Which of 10 crystals of three elements has a mean nearest-neighbour distance of 2.237 Å, within 0.030 Å? The mean nearest-neighbour distance is calculated for one candidate at a time with LDA in Quantum ESPRESSO 7.5. Known values of mean atomic mass for all candidates:

| candidate | structure | mean atomic mass (u) |
|---|---|---|
| LiIn2Ru | Heusler | 84.4 |
| NbMoN2 | Pmm2 | 54.2 |
| ZrHfBe10 | P6/mmm | 30.0 |
| KNO3 | Pmmn | 20.2 |
| MgGeN2 | P3m1 | 31.2 |
| ZnPt5Si | P4/mmm | 152.7 |
| GeSiC2 | P-6m2 | 31.2 |
| CaGeN2 | I-42d | 35.2 |
| Ge2SnO6 | C222 | 40.0 |
| HfSO | P2_13 | 75.5 |

Guiding the choice is a trend seen in earlier results for crystals of three elements: a higher mean atomic mass mostly goes with a larger mean nearest-neighbour distance.

For CaGeN2, the first candidate, the result is 1.986 Å. The next candidate, NbMoN2, has a higher mean atomic mass (54.2 u), as the last result was too low. It gives 2.174 Å. From a linear estimate through the last two results, the target lies near a mean atomic mass of 60.6 u. The closest remaining candidate is HfSO, at 75.5 u, which gives 2.218 Å. Since the result falls within the tolerance of the target, this crystal is the answer and the search ends.